For BaTe (rock salt), the biaxial strain in the (001) plane is sought at which the strain normal to the plane comes to −0.295 %, with a tolerance of 0.050 %. Each run uses r2SCAN as implemented in VASP 6.6.1. The available runs are restricted to the settings -2, -1, +1 and +2 %.

The search starts at −2 %, where the result is 0.531 %. It is known that a crystal that is stretched in a plane usually gets thinner across it. With the present value too high, the appropriate next setting is −1 %, and it gives 0.265 %. Drawing a straight line through the two most recent results gives about +1.1 % for the target. The run at +1 %, the nearest available setting, gives −0.267 %. The result agrees with the target of −0.295 % within the tolerance, so no further run is needed.